The goal here is to find, among 14 crystals that contain indium, one with a volume per atom of 29.392 Å³, within 0.800 Å³. Candidates were calculated one after another with PET-OMat-S in UPET. The table below gives the mean atomic mass of each candidate, which is known beforehand.

```
candidate,mean atomic mass (u)
In4SbAsP2 (Cm),89.74
In2Co3Pd3Sb2 (Pmm2),96.92
In3Sb2P (P3m1),103.16
YGa9In2N12 (P1),46.42
Zr2InAu2 (P4/mbm),138.24
GaIn3Sb2As2 (R3m),100.94
GaIn3Bi3As (Pmm2),139.51
Ga4In4Sb5As3 (Pmm2),98.23
Mn4AlInB4 (Cmmm),40.48
InBP2 (P3m1),46.89
YScIn2N4 (P2/m),52.44
Mg4In8SbAs3 (Cm),85.14
AlGaIn2P4 (P-4m2),56.28
Al2InB3Sb3As3 (Cm),65.94
```

The choice is guided by earlier results for crystals that contain indium. In these, crystals with a higher mean atomic mass mostly also have a larger volume per atom.

The search begins with InBP2, which gives 18.116 Å³. Below the target, so the search turns to a higher mean atomic mass. For In4SbAsP2, with a mean atomic mass of 89.74 u, the result is 29.644 Å³. So this is the crystal we were after, and no further candidates need checking.